**Tuning the volume per atom of TiVN2 (Pmm2) by biaxial strain in the (010) plane**

We search for the biaxial strain in the (010) plane that brings the volume per atom of TiVN2 (Pmm2) to 9.553 Å³ within 0.020 Å³, using LAK in VASP 6.6.1. Runs are available at -1, 0, +1 and +2 % and at no other setting.

The search begins at -1 %, which gives 9.277 Å³. It is known that stretching a crystal usually gives it more volume. As the present result is too low, the search continues with 0 % and finds 9.415 Å³.

The linear estimate from the last two runs points to about +1.0 %, so we run at +1 %, the closest available setting. It yields 9.558 Å³. The result lies within the tolerance, which ends the search after three runs.